The task: find the share of Al replaced by In at which Al2S3 (R-3c) has a density of 4.559 g/cm³, within 0.100 g/cm³. We use PBEsol in the unnamed plane-wave code for each run. Pick from 0, 25, 50, 75 and 100 %. Those are the only settings we can run.

We start at 0 %. The result is 2.919 g/cm³. The first run sat at one end of the settings, and the value was too low. There is nowhere to go but the other way. So the next run uses 25 %, which gives 3.542 g/cm³.

A straight line through the last two runs reaches the target at about 66 %. The nearest available setting is 75 %. It gives 4.538 g/cm³. This is close enough to the target of 4.559 g/cm³, and we stop after three runs.